# The Young's modulus of crystals of space group C2 that contain sulfur and a search for a chosen value

Here we search 14 crystals of space group C2 that contain sulfur for one whose Young's modulus comes to 37 GPa within 2 GPa. Calculations with PET-MAD-S 1.6 in UPET are run for one candidate at a time. We begin with what earlier calculations tell us: the formation energy of every candidate, shown in the table below.

```
candidate,formation energy (eV/atom)
GaIn3Cd2S8,-0.79
In2Au2SeS3,-0.45
Al2Cu2TeS3,-0.81
Li2In2SeS3,-1.13
In2Cu2Se3S,-0.58
ZnAlInTe2S2,-0.77
In2Ag2SeS3,-0.57
In2Cu2SeS3,-0.63
Ge2Se3S,-0.34
AlInHgTe2S2,-0.63
Nb4P4SeS3,-0.93
CdCu2SnSe2S2,-0.50
Cd4Hg2Te4SeS,-0.48
Zn6Te4SeS,-0.68
```

Among crystals of space group C2 that contain sulfur, earlier results show that the Young's modulus is mostly lower when the formation energy is higher. This guided which candidate we tried.

First we calculate In2Cu2Se3S, which gives 59 GPa.

This is too high, so we next take a crystal with a higher formation energy: In2Au2SeS3, whose formation energy is −0.45 eV/atom. It gives 31 GPa.

A linear estimate from the last two results points to a formation energy of roughly −0.48 eV/atom. Among the crystals not yet calculated, Cd4Hg2Te4SeS is nearest at −0.48 eV/atom, and we obtain 35 GPa.

That matches the target of 37 GPa, and so this crystal is the one sought. The search took three runs in total.